Which of 14 crystals that contain sulfur has an effective hole mass of 0.29 mₑ, within 0.03 mₑ? To answer this, candidates are calculated one after another with PBE+D3(BJ) in VASP. Values of band gap from earlier calculations are collected for all candidates in the following table.

```
candidate    structure  band gap (eV)
Mo4TeSeS6           Pm          0.516
Zr2Hf3S10        P-3m1          0.715
Te2S                C2          0.492
W3MoTeSe4S3         Pm          0.689
In6Te5S             Cm          0.298
ZrTiSeS5            Pm          0.510
Zr3SeS5           P3m1          0.348
Al3In3Se4S2         Cm          1.118
ScHS2           Cmc2_1          1.096
WMoS4             Pmma          0.770
Al3GaTe2SeS       P3m1          0.692
Ta2BiPS4O4          Cm          2.141
CdSnS2             R3m          0.581
Ga8TeSe6S           Cm          0.683
```

For crystals that contain sulfur, earlier results show that a larger band gap mostly goes with a larger effective hole mass, and the choice of candidates followed this trend.

We start with W3MoTeSe4S3, which gives an effective hole mass of 0.88 mₑ. The result is above the target, so we choose a crystal with a smaller band gap, namely In6Te5S (0.298 eV). It gives 0.21 mₑ. The last two results give a linear estimate of about 0.345 eV for the band gap. Among the candidates left, Zr3SeS5 is closest with 0.348 eV, and its result is 0.30 mₑ. This is within the tolerance, and the search ended after three runs with this crystal.